Which of 13 crystals that contain gallium has a mean nearest-neighbour distance of 1.947 Å, to within 0.030 Å? The mean nearest-neighbour distance is calculated for one candidate after another with LDA in ABINIT 10.8.3.

For all candidates the mean atomic mass is known in advance, as the table shows.

```
candidate     structure  mean atomic mass (u)
Ga2InSbAs2         P3m1                  87.6
GaN         zinc blende                  41.9
GaIn3P4           P-4m2                  67.3
GaPt5P           P4/mmm                 153.7
GaInSb2            P3m1                 107.0
GaBN2             P-6m2                  27.1
ScAl4GaN6          P3m1                  25.6
GaInN2            I-42d                  53.1
GaInN2           Pmc2_1                  53.1
YGaN2             P-4m2                  46.7
GaInAs2           P-4m2                  83.6
GaPO4            P3_121                  27.4
Ga2SbAs           P-4m2                  84.0
```

The choice of candidates draws on earlier results for crystals that contain gallium, in which those with a higher mean atomic mass mostly show a larger mean nearest-neighbour distance. A first calculation on GaInN2 (I-42d) yields 1.986 Å. Since the result is too high, YGaN2 is chosen next for its lower mean atomic mass of 46.7 u, and it gives 2.044 Å. That is further from the target than before, so the mean atomic mass of YGaN2 did not predict it well. The search continues. Since the result is above the target, GaN is chosen next for its lower mean atomic mass of 41.9 u. Its result is 1.928 Å. With 1.928 Å, GaN meets the target after three runs.